For SiGe2SnO8 (P3), we searched for the pressure that brings the lattice parameter a to 4.9564 Å, allowing a deviation of 0.0300 Å, using PBE as implemented in VASP. Runs are available at 0, 5, 10 and 15 GPa and at no other settings.

Our first calculation was done at 0 GPa. It yields 5.2889 Å. The value so far is too high. Since pressure usually shortens the lattice parameters, the next run moved to 10 GPa, which gave 4.8853 Å.

Since the target falls between the values obtained at 0 GPa and 10 GPa, the next run was placed at 5 GPa, which yields 5.0249 Å. None of the settings gives a result within the tolerance. The target, 4.9564 Å, falls between the results for 5 GPa and 10 GPa, which sit next to each other in the list. Of these, 5 GPa comes closer, with 5.0249 Å, while a straight-line estimate between the two gives about 7.5 GPa.

We list the complete sequence of runs below, from first to last.

| pressure (GPa) | a (Å) |
|---|---|
| 0 | 5.2889 |
| 10 | 4.8853 |
| 5 | 5.0249 |